Screening films with (010) faces that contain sulfur by ionisation energy

Which of these 11 films with (010) faces that contain sulfur reaches an ionisation energy of 4.8 eV, to within 0.1 eV? To find out, we run PBEsol calculations in GPAW, one crystal after another.

Here is the mean nearest-neighbour distance for each candidate, as found in earlier calculations.

\begin{tabular}{lrrr}
\hline
candidate & crystal structure & film & mean nearest-neighbour distance (Å) \\
\hline
Zn2BeSeS2(010) & Imm2 & 16.7 Å & 2.186 \\
Rb2S(010) & Pnma & 7.6 Å & 3.111 \\
Li2Ga2Se3S(010) & Cm & 3.9 Å & 2.335 \\
BaCSNCl(010) & P2\_1/m & 4.6 Å & 1.941 \\
GePbSeS(010) & Pmn2\_1 & 11.5 Å & 2.615 \\
Ge4Te2SeS(010) & Cm & 4.0 Å & 2.561 \\
Ge3TeSeS(010) & Cm & 4.0 Å & 2.531 \\
Cd3Se2S(010) & Imm2 & 19.1 Å & 2.544 \\
Ge5Te3S2(010) & Cm & 8.0 Å & 2.578 \\
AlGa2InS6(010) & Cm & 3.7 Å & 2.256 \\
Zn3SeS2(010) & Imm2 & 11.6 Å & 2.302 \\
\hline
\end{tabular}

The search draws on a trend seen in earlier results for films with (010) faces that contain sulfur: a larger mean nearest-neighbour distance mostly comes with a lower ionisation energy. For Li2Ga2Se3S(010), the first candidate, we get 6.3 eV. Above target. Going to a larger mean nearest-neighbour distance, we calculate GePbSeS(010) (2.615 Å) and get 3.6 eV. A linear estimate from the last two results points to a mean nearest-neighbour distance of roughly 2.491 Å. We take Ge3TeSeS(010), at 2.531 Å the nearest one left, and obtain 4.8 eV. Since the value is within the tolerance, this is the crystal the search was meant to find.